This search looks for the share of Si replaced by Sn at which the volume per atom of SiGe (zinc blende) comes to 23.1 Å³, within 0.2 Å³. Each run uses GFN1-xTB in tblite. Only the values 0, 25, 50 and 75 % can be sampled in the calculations.

A first run at 25 % yields 24.1 Å³. The value is too high. With one run, the direction is not yet known. A second run at 75 % gives 26.7 Å³.

A linear estimate from the last two runs puts the target near 6 %. The closest setting is 0 %. It gives 23.1 Å³. This value is close enough to the target. The search is complete after three runs.